Target: a transverse speed of sound of 5.39 km/s, within 0.10 km/s. Candidates: 8 crystals of three elements. Method: r2SCAN in VASP, one candidate per run.

The table lists the known mean atomic mass of each candidate.

| candidate | mean atomic mass (u) |
|---|---|
| Cd6Se5S (R3) | 91.8 |
| Rb2PtH6 (Fm-3m) | 41.3 |
| Sc2GaN3 (I4/mmm) | 33.6 |
| KTaO3 (cubic perovskite) | 53.6 |
| Mo3PC2 (R32) | 57.1 |
| Sc3InN4 (R-3m) | 38.2 |
| SrCaO2 (P-3m1) | 39.9 |
| ZrPdSi (Pnma) | 75.2 |

Among crystals of three elements, earlier results link a higher mean atomic mass to a lower transverse speed of sound in most cases. The search uses this.

The first run, on Mo3PC2, yields 4.79 km/s. The value falls short of the target, which points to a lower mean atomic mass. KTaO3, with 53.6 u, gives 4.40 km/s. Contrary to the rule, the result for KTaO3 is further from the target. Other factors besides the mean atomic mass play a part, and the search proceeds. A lower mean atomic mass should raise the result, so SrCaO2 (39.9 u) follows and gives 4.00 km/s. The result for SrCaO2 moved away from the target, against the rule of thumb, so the mean atomic mass is not all that counts. The search goes on. A lower mean atomic mass should raise the result, so Sc2GaN3 (33.6 u) follows and gives 5.35 km/s. After four runs, Sc2GaN3 gives 5.35 km/s, meeting the target.